Calculations with PBE in VASP 6.6.1 determine the pressure at which the lattice parameter a of LaCuNCl (R3m) comes to 3.972 Å, within 0.007 Å. The accessible settings are limited to 0, 1.5, 3 and 6 GPa.

At 3 GPa, the first result is 3.940 Å.

So far the value is too low, and pressure usually shortens the lattice parameters. This points to 1.5 GPa, which gives 3.974 Å.

This meets the target within the tolerance, and no further runs are needed.

Interpolation between the runs puts exactly 3.972 Å at about 1.59 GPa.